The share of Zn replaced by Mg at which the mean nearest-neighbour distance of Zn8TeSeS6 (Cm) attains 2.3998 Å, within 0.0060 Å, was located by means of PBEsol calculations in VASP. Runs are available at 0, 25, 62.5, 87.5 and 100 % and at no other settings.

The first run was performed at 0 % and gave 2.3430 Å. The result at the limiting setting was too low, which left a single direction open for the search. The value obtained with 62.5 % was 2.4004 Å. With this value inside the tolerance, the search was concluded. An interpolation between the runs indicates that 2.3998 Å itself would be obtained at roughly 61.8 %.